# Mean nearest-neighbour distance as a selection criterion for crystals that contain magnesium

Among 15 crystals that contain magnesium, one is sought whose mean nearest-neighbour distance lies within 0.04 Å of 2.33 Å. The mean nearest-neighbour distance is obtained candidate by candidate from PBE calculations in VASP.

The candidates and their known mean atomic masses are listed here.

```
candidate           mean atomic mass (u)
Mg2ZnCd3Te6 (C222)                   101
Mg2CdAs2 (P-4m2)                      62
MgPb4Te2Se3 (R3m)                    135
CaMg4Hf (P-6m2)                       53
MgZnO2 (I-42d)                        30
MgCdPCl (Pmm2)                        51
MgNi4Si (P-6m2)                       48
LaMg2NbO6 (C2/m)                      38
MgIn3 (Cu3Au type)                    92
LiMgAuPd (F-43m)                      84
Mg2SeS (P-4m2)                        40
MgF2 (P4_2/mnm)                       21
MgCd3O4 (Pm-3m)                       53
Mg3ZnCd2O6 (C2/m)                     38
MgCd2Te3 (I-4m2)                     105
```

Within crystals that contain magnesium, earlier work shows that a larger mean nearest-neighbour distance is mostly found together with a higher mean atomic mass, and candidates are chosen accordingly. The search begins with MgF2, which gives 2.01 Å. With the result below the target, MgNi4Si follows, having a mean atomic mass of 48 u, which is higher. Its result is 2.36 Å. The target is met by MgNi4Si, at 2.36 Å, after two runs.